The minimum direct gap of MgZnO2 (Pmn2_1) depends on the thickness of a film with (100) faces. The aim is a value of 2.257 eV, within 0.005 eV. The runs use PBE in GPAW. Calculations are available only at 5, 6.6, 8.3 and 9.9 Å.

Run 1 is at 8.3 Å and gives 2.181 eV.
The target is higher than this. To learn which way to go, a second run is made at 5 Å. It yields 2.258 eV.
The tolerance is met. The search took two runs in total.